At which thickness of a film with (110) faces does Ta (bcc) reach a mean nearest-neighbour distance of 2.783 Å, within 0.003 Å? Runs with EAM in LAMMPS answer this. The grid of settings is fixed at 4.7, 7, 9.4 and 11.7 Å, so every run has to use one of these.

Starting at 11.7 Å: 2.799 Å. Run one sat at the edge of the available settings and came out too high. With one side left to search, 7 Å is next. Result: 2.778 Å. Between 7 Å and 11.7 Å the target is crossed, so 9.4 Å is tried: 2.785 Å. The target is met within tolerance after three runs. No further runs.